**The density of Rb (bcc) as a function of share of Rb replaced by Cs**

At which share of Rb replaced by Cs does the density of Rb (bcc) reach 1.903 g/cm³, within 0.020 g/cm³? Calculations with PBEsol in GPAW are used to answer this. Calculations are available at 0, 25, 50, 75 and 100 % and at no other settings.

The first run, at 100 %, gives 2.044 g/cm³. The first run was placed at one end of the range of settings, and its result came out too high. Only settings on one side are left to try, so the search moves to 75 %, which gives 1.986 g/cm³. According to a straight line through the two most recent results, the target lies at about 39 %. Since the nearest setting available is 50 %, the next run is made there and gives 1.900 g/cm³. This lies within the tolerance of the target, and the search ends after three runs.